## Matching a wanted bulk modulus within a set of crystals that contain zinc

Target: a bulk modulus of 49.8 GPa, with a tolerance of 0.8 GPa. Candidates: 13 crystals that contain zinc. Each is calculated in turn with Stillinger-Weber in LAMMPS 22 Jul 2025. From earlier calculations, the volume per atom of each candidate is already known:

| candidate | structure | volume per atom (Å³) |
|---|---|---|
| Zn4Te3Se | Pmm2 | 26.927 |
| ZnCd2HgS4 | Pm | 23.588 |
| Zn4Hg2SeS5 | P3m1 | 21.831 |
| ZnHg2SeS2 | P1 | 24.276 |
| Zn3TeSe2 | I-4m2 | 24.728 |
| Zn2Cd2Te2SeS | P3m1 | 27.309 |
| Zn6Te2Se3S | C2 | 24.218 |
| Zn4TeSe2S | P1 | 23.565 |
| Zn6Te5Se | C2 | 27.361 |
| Zn2Cd2TeSe2S | P31m | 25.782 |
| ZnCd3Te2Se2 | P3m1 | 29.342 |
| Zn4CdSe4S | R3m | 23.119 |
| Zn3Te2Se | P6_3mc | 26.482 |

Among crystals that contain zinc, a larger volume per atom has mostly gone with a lower bulk modulus in earlier results, and this guides which candidate we try. The first candidate is Zn4Te3Se, with a bulk modulus of 63.7 GPa. The last value is too high. A larger volume per atom points to ZnCd3Te2Se2, at 29.342 Å³, which gives 49.5 GPa. The value is within the tolerance, so the search ends with this crystal after two runs.